A search over the strain along [001] under uniaxial stress for a target minimum direct gap of MgS (rock salt)

I ask at which strain along [001] under uniaxial stress the minimum direct gap of MgS (rock salt) reaches 3.681 eV, within 0.010 eV, and answer this with RPBE calculations in GPAW. For the crystal structures, I relied on a prior relaxation performed with PBEsol. Calculations were feasible at 0, +1, +2 and +3 % and at no other setting.

The initial run at 0 % gives a value of 3.924 eV. I began at an extreme of the setting range and obtained a value above the target. That left settings on one side only, and I continued with +1 %, which yielded 3.842 eV. Drawing a straight line through the two most recent results, I place the target at about +3.0 %. The calculation at +3 %, the closest setting available, yields 3.685 eV. This is close enough to 3.681 eV to meet the tolerance, and I stopped there.